Worked example: the biaxial strain in the (100) plane at which Al2Ni (C2/m) reaches a given strain normal to the plane

Worked exercise: using PBEsol in SIESTA 5.4.2, determine the biaxial strain in the (100) plane for which the strain normal to the plane of Al2Ni (C2/m) equals −1.03 % to within 0.10 %. We are restricted to the settings -1.5, -0.75, +0.75 and +1.5 %, since runs are possible at these and at no others.

The first run, at +0.75 %, gives −0.57 %.

Our value is too high at this stage. Since a crystal that is stretched in a plane usually gets thinner across it, the next setting to try is +1.5 %, and it gives −1.01 %.

The run at +1.5 %, giving −1.01 %, satisfies the condition, and the search ends after two runs.